This section describes a search among 17 crystals of two elements for a density of 5.68 g/cm³, within a tolerance of 0.30 g/cm³. Each candidate was calculated in turn with LDA as implemented in VASP. For all candidates, the mean atomic mass is already known. The values are given in the following table.

```
candidate           mean atomic mass (u)
CdO (rock salt)                     64.2
Pb2O (Pn-3m)                       143.5
YZn (rock salt)                     77.1
ZnSe (P4/nmm)                       72.2
TaN (zinc blende)                   97.5
BeS (NiAs type)                     20.5
SrCa (WC type)                      63.8
SnS2 (CdI2 type)                    60.9
CoSi (rock salt)                    43.5
LiCl (wurtzite)                     21.2
TiO2 (I4_1/amd)                     26.6
LuSi2 (P6/mmm)                      77.0
NaCl (zinc blende)                  29.2
BH3 (P2_1/c)                         3.5
CdO (wurtzite)                      64.2
CdSe (rock salt)                    95.7
ZrCu (zinc blende)                  77.4
```

In earlier results for crystals of two elements, the mean atomic mass and the density mostly rise together, so that a higher mean atomic mass goes with a higher density. We use this to pick candidates.

1. We started with SrCa, which gives 2.43 g/cm³.
2. The result falls short of the target, which points to a crystal with a higher mean atomic mass. For TaN, with 97.5 u, the value is 12.54 g/cm³.
3. The linear estimate based on the last two results is a mean atomic mass of about 74.6 u. We therefore calculated ZnSe, whose mean atomic mass of 72.2 u is the closest among those left, and obtained 5.76 g/cm³.

The search is complete: this is the crystal being looked for.